Goal of this workflow: a mean nearest-neighbour distance of 2.1085 Å (within 0.0007 Å) for BaCaTiO4 (I4mm), reached by adjusting the biaxial strain in the (100) plane. Each run is a PBEsol calculation in VASP. Calculations are possible at -0.8, 0, +0.8 and +1.6 %, and at no other settings.

To begin, we calculate at +1.6 %. The result is 2.1221 Å. So far the value is too high, and stretching a crystal usually moves its atoms apart. That points to 0 % as the next setting, and it gives 2.1193 Å. The direction is right and the step was too short. Going on to -0.8 %, we get 2.1088 Å. This meets the target within the tolerance. The search took three runs in total.

The table below lists every run described above, in the order they were carried out.

```
strain (%)  mean nearest-neighbour distance (Å)
1.6                                      2.1221
0                                        2.1193
-0.8                                     2.1088
```